### Screening crystals that contain indium for a specified band gap

Aim: to find which of 9 crystals that contain indium has a band gap of 1.07 eV, within 0.07 eV. The band gap is calculated with LDA in GPAW, one candidate at a time. Geometries were taken from a prior relaxation with PBEsol. Known mean atomic mass of the candidates:

| candidate | structure | mean atomic mass (u) |
|---|---|---|
| RbInS2 | I-42d | 66.1 |
| Mg2Ga3InO8 | R-3m | 35.8 |
| In6Se7 | P2_1/m | 95.5 |
| GaIn3Te2Se2 | C2 | 103.4 |
| InS | Pnnm | 73.4 |
| InCuAu2Sn4 | Pmn2_1 | 130.9 |
| GaIn2Sb3 | I-4m2 | 110.8 |
| Sc2InN3 | I4/mmm | 41.1 |
| Ga4In4Sb5As3 | Pmm2 | 98.2 |

For crystals that contain indium, previous results show that the band gap is mostly smaller where the mean atomic mass is higher. The next candidate is chosen with this in mind.

In6Se7 is calculated first, giving a band gap of 0.00 eV.

Below target. Next: RbInS2, lower mean atomic mass (66.1 u). Result: 1.71 eV.

Estimate (straight line through the last two results): mean atomic mass about 77.1 u. Nearest remaining: InS (73.4 u). Result: 0.78 eV.

No crystal was found to meet the target of 1.07 eV. According to the rule governing the search and the values obtained so far, the required mean atomic mass lies between 66.1 u and 73.4 u, and none of the untried candidates lies within that span. Closest recorded value: 0.78 eV, for InS.